# The minimum direct gap of crystals of space group I4/m: locating a crystal with a wanted value

The question is which of 12 crystals of space group I4/m has a minimum direct gap of 1.13 eV, within 0.10 eV. It is answered by calculating the minimum direct gap of the candidates one by one, with PBEsol in Quantum ESPRESSO 7.5.

The formation energy of each candidate is known from earlier calculations and is listed in the following table.

| candidate | formation energy (eV/atom) |
|---|---|
| Sr2ZrPbO6 | -2.59 |
| HfSnPb2O6 | -2.03 |
| Sr2ZrTiO6 | -3.32 |
| Ca2ZrTiO6 | -3.28 |
| La2AlGaO6 | -3.09 |
| ZrHfPb2O6 | -2.56 |
| CsScTl2F6 | -2.82 |
| Mg2ZrTiO6 | -2.81 |
| B2Te5 | 0.23 |
| HfPbO3 | -2.55 |
| La2ScAlO6 | -3.50 |
| Sc4AlN5 | -1.88 |

Among crystals of space group I4/m, a higher formation energy has mostly been found together with a smaller minimum direct gap in earlier results. The search is guided by this rule.

The calculation is first made for La2AlGaO6, giving 3.64 eV. This result is too high, so a crystal with a higher formation energy is chosen next: B2Te5, whose formation energy is 0.23 eV/atom. It gives 0.89 eV. The value is too low. The next candidate is therefore Sc4AlN5, whose formation energy of -1.88 eV/atom is lower, and 1.07 eV is found for it. This result lies within the tolerance, and the search among the crystals is stopped here after three runs.